Share of Nb replaced by Ti and the lattice parameter c of ZrNb3B8 (P6/mmm)

At which share of Nb replaced by Ti does ZrNb3B8 (P6/mmm) reach a lattice parameter c of 3.39 Å, to within 0.01 Å? This is settled by PET-OMat-S calculations run in UPET 0.3.1. We can run at 0, 33.3, 66.7 and 100 %, with nothing in between.

Run 1, at 66.7 %, comes out at 3.34 Å.

The value lies below the target. Since one run cannot tell which direction helps, a second is made at 100 %, with 3.32 Å.

Next comes 33.3 %, on the other side, because the previous step led away from the target. It yields 3.36 Å.

Right direction, too short a step. Moving on to 0 % gives 3.39 Å.

Close enough to 3.39 Å. Done after four runs.